**Identifying a crystal with a set mean nearest-neighbour distance among crystals of three elements**

Among 11 crystals of three elements, we search for one with a mean nearest-neighbour distance of 2.4618 Å within 0.0200 Å. Candidates are computed one by one using PBE+D3(BJ) in VASP. The mean atomic mass of each candidate is already known and listed below.

<table>
<tr><th>candidate</th><th>structure</th><th>mean atomic mass (u)</th></tr>
<tr><td>NbFeS4</td><td>P-6m2</td><td>46</td></tr>
<tr><td>ZnCdTe2</td><td>P3m1</td><td>108</td></tr>
<tr><td>InTeCl</td><td>P6_3mc</td><td>93</td></tr>
<tr><td>NiPtTe4</td><td>C2/m</td><td>127</td></tr>
<tr><td>Ag2TeO3</td><td>Pma2</td><td>65</td></tr>
<tr><td>GeSn3Se8</td><td>P2/m</td><td>88</td></tr>
<tr><td>ZnCdCl4</td><td>C2/m</td><td>53</td></tr>
<tr><td>Pb2I3Br</td><td>P3m1</td><td>146</td></tr>
<tr><td>Ta2SnS6</td><td>C2/m</td><td>75</td></tr>
<tr><td>Ag3AuI4</td><td>P3m1</td><td>129</td></tr>
<tr><td>Ti2Br3Cl3</td><td>Pm</td><td>55</td></tr>
</table>

Within crystals of three elements, previous results link a higher mean atomic mass mostly to a larger mean nearest-neighbour distance. The next candidate is chosen with this in mind. The first candidate, NiPtTe4, gives a mean nearest-neighbour distance of 2.6045 Å. Since the value is too high, InTeCl is tried next, having a lower mean atomic mass of 93 u. It yields 2.8489 Å. This departure for InTeCl shows that mean atomic mass does not fully determine the outcome. We continue with the remaining candidates. Next is NbFeS4, whose mean atomic mass of 46 u is lower. Its result is 2.3647 Å. From a straight line through the two latest points, the target lies near a mean atomic mass of 55 u. We calculate Ti2Br3Cl3, at 55 u, and obtain 2.4581 Å. With this, the crystal sought is found after four runs.